# Lattice parameter a of AlGa3Sb4 (P3m1) as a function of pressure: locating a target value

The aim is to find the pressure at which the lattice parameter a of AlGa3Sb4 (P3m1) reaches 4.28 Å, to within 0.01 Å. This is answered with PBE calculations in VASP. The available runs are restricted to 0, 2, 4 and 6 GPa.

The search begins at 0 GPa, where the value is 4.39 Å.

The value so far is too high. Since pressure usually shortens the lattice parameters, the next setting lies on the side this indicates, and 2 GPa gives 4.33 Å.

A straight line through the last two runs reaches the target at about 3.7 GPa. The nearest available setting is 4 GPa, which gives 4.28 Å.

This falls within tolerance, so the search is complete after three runs.